The task is to find the biaxial strain in the (001) plane at which YSc4In3N8 (Pm) has a volume per atom of 12.10 Å³, within 0.04 Å³. The runs use PBEsol in VASP. The calculations can be done at -2, -1, 0, +1 and +2 % and at no other setting.

A first calculation at +2 % yields 12.48 Å³.

Because stretching a crystal usually gives it more volume and the current value is too high, the next setting to try is 0 %. This yields 12.12 Å³.

The value 12.12 Å³ at 0 % is within tolerance. The search ends after two runs.